### Adjusting share of Se replaced by S to obtain a given density for BeSe (zinc blende)

The aim is to find, by calculation with PBEsol in VASP, the share of Se replaced by S for which the density of BeSe (zinc blende) equals 4.287 g/cm³ within 0.100 g/cm³. Calculations are available at 0, 25, 50, 75 and 100 % and at no other settings.

Starting at 100 % gives a value of 2.405 g/cm³. Too low a value from the first run, made at the end of the available range, leaves only one direction open. The next run therefore uses 50 % and gives 3.454 g/cm³. A linear estimate from the last two results puts the target near 10 %. The closest setting that can be used is 0 %, where the result is 4.317 g/cm³. The target of 4.287 g/cm³ is thereby met within the tolerance, after three runs in all.

In the table below, the runs are listed once more, in the order in which they were performed.

```
share replaced (%),density (g/cm³)
100,2.405
50,3.454
0,4.317
```